How the share of As replaced by Sb must be set to reach the wanted volume per atom in AlInAsP (P3m1)

Problem: at which share of As replaced by Sb does the volume per atom of AlInAsP (P3m1) reach 25.416 Å³, to within 0.100 Å³? This is answered by calculations with LDA in VASP. The available settings are 0, 33.3, 66.7 and 100 %. Runs cannot be performed anywhere else.

Run 1 at 100 %: 26.398 Å³. The first run, at the outermost setting, gave a value that is too high. With that, the search can only move in one direction. Next comes 66.7 %, with a result of 25.395 Å³. This falls within the tolerance, which ends the search.